Selecting from films with (001) faces by electron affinity

Task: among 11 films with (001) faces, identify one whose electron affinity is 1.6 eV to within 0.1 eV. The electron affinity is obtained with PBE calculations in GPAW, one crystal at a time. We begin with the band gap of each candidate, known from earlier calculations.

| candidate | crystal structure | film | band gap (eV) |
|---|---|---|---|
| BaF2(001) | Pnma | 8.0 Å | 5.890 |
| ZnP2(001) | P2_1/c | 11.2 Å | 0.344 |
| BiAsO4(001) | I4_1/a | 11.9 Å | 2.398 |
| NaF(001) | rock salt | 4.7 Å | 5.500 |
| BaI2(001) | Pnma | 10.8 Å | 4.080 |
| AlPO4(001) | P2_1 | 4.5 Å | 5.504 |
| Na4SnS4(001) | P-42_1c | 10.5 Å | 2.054 |
| BaZrS3(001) | Pnma | 3.5 Å | 0.694 |
| NaVO3(001) | C2/c | 8.4 Å | 2.925 |
| SiSn(001) | Pmma | 12.2 Å, H-capped | 0.300 |
| ScAlO3(001) | C2/m | 6.4 Å | 3.919 |

Earlier results suggest that, for films with (001) faces, a larger band gap usually comes with a smaller electron affinity, so we choose accordingly.

Starting with BiAsO4(001), the calculated electron affinity is 4.9 eV.

The result is too high, so a crystal with a larger band gap comes next: BaF2(001), with a band gap of 5.890 eV. It gives 1.1 eV.

A straight line through the last two results puts the target at a band gap of about 5.431 eV. Of those left, NaF(001) is nearest (5.500 eV) and gives 1.3 eV.

The result is too low, so a crystal with a smaller band gap comes next: BaI2(001), with a band gap of 4.080 eV. It gives 2.5 eV.

Hence the search for the target of 1.6 eV ends after four runs with no match. Both the guiding rule and the results obtained call for a band gap between 4.080 eV and 5.500 eV, and none of the candidates still untried meets this. The nearest was NaF(001)'s value of 1.3 eV.